Using PBE in the unnamed code, the band gap is calculated for one candidate after another, in order to find which of 11 crystals of space group R32 reaches 2.64 eV within 0.20 eV.

The volume per atom of each candidate is known from earlier calculations and is listed below.

| candidate | volume per atom (Å³) |
|---|---|
| Zn5Sn | 18.68 |
| YInO3 | 14.08 |
| LaAl2BiO6 | 11.13 |
| Zr3Mo3Bi2 | 19.91 |
| YTlO3 | 15.04 |
| YGaO3 | 12.40 |
| YScO3 | 13.29 |
| RbBe2BO3F2 | 13.20 |
| YAlO3 | 11.64 |
| Sr3EuSi8 | 23.19 |
| NaBe2BO3F2 | 11.21 |

Among crystals of space group R32, the band gap has in earlier results mostly fallen as the volume per atom rises, and the search is guided accordingly.

1. The first crystal calculated is Zn5Sn, with a result of 0.00 eV.
2. To raise the result, the search moves to a smaller volume per atom: YScO3, with 13.29 Å³, gives 4.35 eV.
3. The last two results suggest, by a linear estimate, a volume per atom of about 15.41 Å³. YTlO3 is closest among those left, at 15.04 Å³. It yields 1.06 eV.
4. The last two results, joined by a straight line, point to a volume per atom of about 14.20 Å³. The nearest candidate left is YInO3 (14.08 Å³), which gives 2.54 eV.

This lies within the tolerance, and the crystal is accordingly the one sought.